Using PET-MAD-S 1.6 in UPET 0.3.1, we searched for the biaxial strain in the (11-20) plane at which the mean nearest-neighbour distance of GaAl3As4 (P-3m1) came to 2.579 Å, within 0.004 Å. Runs were possible only at the settings -3.6, -2.4, -1.2 and 0 %, so the calculations were limited to these values.

The search began at 0 %, with a result of 2.633 Å. At this point the value was too high. From physics, stretching a crystal usually moves its atoms apart. Following this, -1.2 % was run next and gave 2.606 Å. A straight line through the last two runs reached the target at about -2.4 %. The nearest available setting was -2.4 %, which gave 2.579 Å. This result was close enough to the target of 2.579 Å, and the search was stopped after three runs.